Using MACE with MACE-MPA-0, I determine at which biaxial strain in the (100) plane the volume per atom of SnSiO4 (P2) is 14.964 Å³, to within 0.030 Å³. The protocol allows runs at -1.6, -0.8, 0, +0.8 and +1.6 % and at no other settings.

Run 1 is at 0 %. It gives 14.794 Å³. The last run left the value too low. Given that stretching a crystal usually gives it more volume, the next setting should be +1.6 %. With it I get 15.144 Å³. A straight line through the last two runs reaches the target at about +0.78 %. The nearest available setting is +0.8 %, which gives 14.968 Å³. This is close enough to 14.964 Å³, so no further run is needed.